Among 10 crystals of space group P-43m, we look for one with a density of 3.9 g/cm³, to within 0.2 g/cm³. Candidates are calculated one after another with RPBE in Quantum ESPRESSO. The mean atomic mass of each candidate is already known and is listed below.

```
candidate,mean atomic mass (u)
Al4PN3,22.6
Y2Mg3As4,61.2
Ga4PN3,44.0
Ge3Sn4C,88.1
Si5Ge3,44.8
CdPtPb,171.6
Si4Ge3C,42.8
In4PN3,66.5
Ta4Ge3C,119.2
B4PN3,14.5
```

The choice of candidate rests on a trend from earlier results for crystals of space group P-43m. Those with a higher mean atomic mass mostly show a higher density. The calculation for B4PN3, the first candidate, gives 3.2 g/cm³. Below the target: the next choice is Al4PN3, with a higher mean atomic mass of 22.6 u, giving 2.9 g/cm³. Against the rule of thumb, Al4PN3 moved the value away from the target. The mean atomic mass alone does not decide the outcome. As the result falls short of the target, the next candidate should have a higher mean atomic mass. Si4Ge3C, with 42.8 u, yields 3.8 g/cm³. That meets the tolerance. The search ends here after three runs.